Question: at what pressure does the lattice parameter a of ScAl3 (Cu3Au type) reach 4.01 Å, within 0.01 Å? I answered this with PBE+D2 calculations in Quantum ESPRESSO 7.5. The setting can only take the values 0, 2.5, 5 and 10 GPa.

First run, at 0 GPa: 4.10 Å. Current result: too high. Pressure usually shortens the lattice parameters, so the correction points one way, and 5 GPa is the next run. It gives 4.02 Å. The target was 4.01 Å, and this result is within the tolerance, which ends the search.